# Selection of crystals that contain mercury by mean nearest-neighbour distance

For 14 crystals that contain mercury, the mean nearest-neighbour distance is calculated successively with HSE06 in VASP 6.6.1 until one is found with a value of 1.545 Å, within 0.050 Å. The following table lists the candidates together with their mean atomic mass, which is already known.

```json
[
  {"candidate": "Hg3PbTe4 (P-43m)", "mean atomic mass (u)": 165},
  {"candidate": "NaAlHg2S4 (I-42m)", "mean atomic mass (u)": 72},
  {"candidate": "Ag2HgSiTeSe2O (Cm)", "mean atomic mass (u)": 93},
  {"candidate": "AlAgHg2Te4 (I-42m)", "mean atomic mass (u)": 131},
  {"candidate": "Mg5HgSe2S4 (P3m1)", "mean atomic mass (u)": 51},
  {"candidate": "AlHgNO (Pmma)", "mean atomic mass (u)": 64},
  {"candidate": "HgPb4Te5 (C2/m)", "mean atomic mass (u)": 167},
  {"candidate": "AlHgSbSe (R3m)", "mean atomic mass (u)": 107},
  {"candidate": "Cd2HgC3N6 (C2/m)", "mean atomic mass (u)": 45},
  {"candidate": "GaAgHg2Se4 (I-42m)", "mean atomic mass (u)": 112},
  {"candidate": "HgPbSeS (P3m1)", "mean atomic mass (u)": 130},
  {"candidate": "Ag3Hg (Cu3Au type)", "mean atomic mass (u)": 131},
  {"candidate": "KLiHgTe2 (I-4m2)", "mean atomic mass (u)": 100},
  {"candidate": "Ag2HgSiTe2SeO (Cm)", "mean atomic mass (u)": 99}
]
```

For crystals that contain mercury, the mean atomic mass and the mean nearest-neighbour distance have been found to rise together in most cases, which informs the selection of the next candidate.

The search begins with AlAgHg2Te4, for which the calculation gives 2.708 Å.

As the result is too high, Cd2HgC3N6 is chosen next, its mean atomic mass of 45 u being lower. It produces 1.521 Å.

With this value the search is complete, as this crystal meets the requirement.